### Crystals that contain indium screened by elastic constant C11

The question was which of 12 crystals that contain indium had an elastic constant C11 of 259.9 GPa, within 7.0 GPa. It was answered by PET-OMAD-S calculations in UPET, one candidate after another.

The table below lists the volume per atom of the candidates, taken from earlier calculations.

| candidate | structure | volume per atom (Å³) |
|---|---|---|
| TiIn | P4/mmm | 18.449 |
| In3AgAs2Se2 | P-4m2 | 27.808 |
| In5As4P | R3m | 27.669 |
| GaIn3Sb4 | P-43m | 32.989 |
| InCuAu2Sb | P3m1 | 19.710 |
| AlGaInSb3 | P3m1 | 30.661 |
| Al2InAs2P | P3m1 | 23.704 |
| Ga2In5As7 | R3m | 26.709 |
| K2NaInF6 | Fm-3m | 15.887 |
| AlInO3 | R3c | 10.217 |
| Ga3InSb4 | P-4m2 | 29.981 |
| AlIn4AsP4 | R3m | 24.890 |

Among crystals that contain indium, a larger volume per atom mostly went with a lower elastic constant C11 in earlier results, and the search made use of this. The search began with GaIn3Sb4, whose elastic constant C11 came out as 61.0 GPa. Being too low, this pointed to a crystal with a smaller volume per atom. The choice was K2NaInF6, with 15.887 Å³, and it gave 84.5 GPa. To raise the value, a smaller volume per atom was needed. AlInO3, with a volume per atom of 10.217 Å³, came next and gave 362.5 GPa. The search ended without a match. Based on the results obtained and the rule that guided the search, the wanted crystal was expected to have a volume per atom between 10.217 Å³ and 15.887 Å³, but none of the untried candidates fell in that range. The closest result was that of AlInO3, at 362.5 GPa.